For La2LuAlO6 (C2/m), the question is which strain along [001] under uniaxial stress brings the mean nearest-neighbour distance to 2.029 Å, within 0.001 Å. This is answered by calculations with r2SCAN in VASP. Runs are limited to -1.6, -0.8, 0, +0.8 and +1.6 %, and no intermediate settings are available.

At +0.8 %, the starting point, the result is 2.044 Å. Physically, stretching a crystal usually moves its atoms apart. As the value so far is too high, the next run was made with −0.8 %, which yields 2.034 Å. Drawing a straight line through the two most recent points gives about −1.60 % for the target. The closest setting we can use is −1.6 %, and it yields 2.029 Å. The result is within the tolerance of the target value, so no further runs are needed.